Using PBE in the unnamed plane-wave code, candidates among 11 crystals of space group Pm that contain nitrogen are calculated one by one until one has a band gap within 0.100 eV of 1.146 eV.

From earlier calculations, the candidates have the mean nearest-neighbour distances shown in the table.

```
candidate,mean nearest-neighbour distance (Å)
Si5GeN8,1.75
Si2GeSn3N8,1.85
AlIn5Sb4N2,2.41
Hf3GeSn2N8,2.01
V3Bi3N8,1.94
AlGa2As2N,2.18
HfSi2N4,1.80
AlIn3N4,2.04
ScAl2InN4,1.96
ZrSi2Ge2SnN8,1.83
AlGaPN,2.06
```

Since earlier results for crystals of space group Pm that contain nitrogen mostly pair a larger mean nearest-neighbour distance with a smaller band gap, this trend directs the search.

Starting with ScAl2InN4, the result is 2.121 eV.

Since the value is too high, the search moves to a larger mean nearest-neighbour distance. The choice is AlGaPN (2.06 Å), which gives 0.000 eV.

The straight line through the last two points meets the target at a mean nearest-neighbour distance near 2.01 Å. The candidate closest to this is Hf3GeSn2N8 (2.01 Å): 1.071 eV.

This is the crystal that was looked for, so the search ends here.